Finding the biaxial strain in the (0001) plane that gives Co (hcp) a chosen strain normal to the plane

I wanted to know at which biaxial strain in the (0001) plane the strain normal to the plane of Co (hcp) reaches −0.8 %, within 0.1 %. I answered this with calculations using PBEsol in VASP. Only the settings -1.6, -0.8, +0.8 and +1.6 % are open to calculation here.

A first calculation at +0.8 % gives −0.4 %. The current value is too high. From physics, a crystal that is stretched in a plane usually gets thinner across it. The next setting is therefore +1.6 %, and there the value is −0.8 %. With this result the search is finished, after two runs in total.